The task is to find the share of Se replaced by As at which Bi2Se3 (R-3m) has a lattice parameter c of 28.548 Å, within 0.010 Å. Calculations with MACE-MPA-0+D3(BJ), run in MACE, provide the answer. The available runs cover 0, 4.76, 8.33 and 16.67 % and nothing in between.

We start at 4.76 % and obtain 28.373 Å. The value is below the target. One point gives no direction, so we try 16.67 % next and get 28.273 Å. That was the wrong direction, so the next run is at 0 %, on the other side. It gives 28.552 Å. With the target reached within the tolerance, no further runs are needed. In total the search took three runs.